The aim is to identify, among 12 crystals that contain strontium, a crystal whose mean nearest-neighbour distance is 3.65 Å within 0.03 Å. Calculations with PBEsol in VASP are performed on one candidate at a time. The mean atomic mass of each candidate is already known and is listed in the following table.

```
candidate   structure  mean atomic mass (u)
SrYPd4C4         F222                    65
Ba2SrCaO8        Immm                    44
SrGa4          I4/mmm                    73
SrC2N2O2         C2/c                    25
Sr2CaTi3O9     P4/mmm                    34
SrLaCuO4         I4mm                    51
SrTaSbO6        F-43m                    54
SrCu2As2        P-3m1                    73
SrTi2PbO6       Fm-3m                    49
Sr5Pb3         I4/mmm                   132
Sr2HfMoN4        C2/m                    63
BaSrHfTiO6       Pmmm                    55
```

The choice of candidates rests on earlier findings for crystals that contain strontium, according to which their mean atomic masses and mean nearest-neighbour distances mostly increase together.

For Sr2HfMoN4, the first candidate, the mean nearest-neighbour distance is found to be 2.26 Å. Because this value is below the target, the next calculation concerns SrGa4, whose mean atomic mass is higher, at 73 u. It returns 2.71 Å. This result is too low, so a crystal with a higher mean atomic mass is taken next: Sr5Pb3, whose mean atomic mass is 132 u. It gives 3.66 Å. This crystal thus satisfies the condition of the search, which ends here.